## Finding a crystal with a given density among crystals of space group C2/m that contain oxygen

The task is to find which of 14 crystals of space group C2/m that contain oxygen has a density of 4.6 g/cm³, give or take 0.2 g/cm³. Each candidate is calculated in turn with LDA, using SIESTA. The mean atomic mass of every candidate is already known and is listed in the table below.

```
candidate     mean atomic mass (u)
Li5TaO5                         27
LiNbO3                          30
MgZn2CdSn2O8                    45
Ti4Pb2O9F2                      46
Si3CO8                          19
NiHgPd2O4                       67
HfV3O8                          38
Mg2CdO3                         35
Cr2CuAgO4                       42
Mg3ZnO4                         25
Sr2HfPbO6                       66
BaSbO3                          61
Ba2TaBiO6                       76
MgZn6O7                         38
```

Among crystals of space group C2/m that contain oxygen, a higher mean atomic mass has mostly gone together with a higher density in earlier results, and the search makes use of this.

The first candidate is BaSbO3, whose density comes out at 6.8 g/cm³. Too high, so we move to a lower mean atomic mass. The choice is Mg2CdO3, whose mean atomic mass is 35 u, and its result is 5.6 g/cm³. The result is above the target. Turning to a crystal with a lower mean atomic mass, we pick Mg3ZnO4 (25 u) and get 4.6 g/cm³. This is close enough to the target of 4.6 g/cm³, so this crystal is the one the search was looking for, found after three runs.